I search 13 crystals of space group Cc for a band gap of 3.8 eV, allowing 0.2 eV. One candidate at a time, I compute the band gap with HSE06@PBE in GPAW 26.7.0. The geometries come from a prior relaxation with PBE. Below is the mean atomic mass of every candidate, known before the search.

| candidate | mean atomic mass (u) |
|---|---|
| YInTe3 | 117.3 |
| BiPO5 | 45.7 |
| Al3AsP2 | 36.3 |
| Al4As3P | 45.5 |
| AlGaSe3 | 66.7 |
| SnO2 | 50.2 |
| ZrSiN2O | 32.7 |
| SnCO4 | 32.5 |
| GeO2 | 34.9 |
| Cs3La3Si2Br4 | 99.3 |
| YAlO3 | 32.8 |
| AlAgTeSe | 85.4 |
| Cs3La3Si2Cl4 | 84.5 |

In earlier results for crystals of space group Cc, the band gap is mostly smaller when the mean atomic mass is higher. This tells me which candidate to try.

The first candidate is ZrSiN2O. Its band gap is 4.9 eV. To bring the value down I need a higher mean atomic mass, so I calculate SnO2 (50.2 u) and find 3.7 eV. With this I have found the crystal for the target of 3.8 eV after two runs.